Thickness of a film with (11-20) faces required for a given ionisation energy of AlGaPN (P3m1)

This entry determines the thickness of a film with (11-20) faces at which the ionisation energy of AlGaPN (P3m1) reaches 5.68 eV, within 0.02 eV, using rSCAN calculations in VASP. Relaxed structures served as input, obtained beforehand with PBE. Runs exist for 5.3, 7.1, 8.9 and 10.6 Å only.

A first calculation at 8.9 Å returns 5.42 eV. Since one run cannot show the direction, a second is made at 10.6 Å after this low value. It returns 5.32 eV. With the previous step in the wrong direction, the run at 5.3 Å follows and returns 5.72 eV. Since the results at 5.3 Å and 8.9 Å lie on either side of the target, 7.1 Å is tried next, giving 5.67 eV. That result meets the target of 5.68 eV within the tolerance, so no further runs are needed.